The task is to find the pressure at which TaO2 (P4_2/mnm) has a lattice parameter c of 2.8712 Å, to within 0.0020 Å. I use MACE-MPA-0 in MACE 0.3.16 for the runs. Calculations can be run at 0, 3, 6 and 9 GPa, but not at values in between or beyond these.

My first run is at 0 GPa and gives 2.9029 Å. The value so far is too high. Since pressure usually shortens the lattice parameters, I moved to 6 GPa, which gave 2.8766 Å. Moving the same way again, I run at 9 GPa, since the last step did not go far enough. The result is 2.8641 Å. No setting meets the target. Settings 6 GPa and 9 GPa are neighbours, and 2.8712 Å falls between their results, yet both miss by more than the tolerance. I report 6 GPa as the closest, at 2.8766 Å, and note that linear interpolation puts the target near 7.3 GPa.

I collect all of the runs in the following table, in the order in which they were made.

| pressure (GPa) | c (Å) |
|---|---|
| 0 | 2.9029 |
| 6 | 2.8766 |
| 9 | 2.8641 |